Goal: find which of 11 crystals of space group Amm2 that contain oxygen has a mean nearest-neighbour distance of 2.0173 Å, within 0.0100 Å. We calculate the mean nearest-neighbour distance one candidate at a time with r2SCAN in VASP. We already have the mean atomic mass for all candidates, listed here:

```
candidate	mean atomic mass (u)
Li8SiSnO8	18.35
ZnCdSi4O10	28.13
Ta3VO10	53.84
BaTiO3	46.64
Na3TaNb2O9	38.65
ZnCdGe4O10	39.27
ZrSiGe2O6	36.06
MgZnSn4O10	45.28
PbTiO3	60.61
ZnCdSn4O10	50.79
La3AlO6	53.97
```

In earlier results for crystals of space group Amm2 that contain oxygen, those with a higher mean atomic mass mostly showed a larger mean nearest-neighbour distance. So we lean on the mean atomic mass when choosing.

We started with BaTiO3. Its mean nearest-neighbour distance comes out at 2.0772 Å. Since the value exceeds the target, the next candidate is Na3TaNb2O9, whose mean atomic mass is lower at 38.65 u. Its result is 2.0214 Å. So this crystal is the one the search was after. Done after two runs.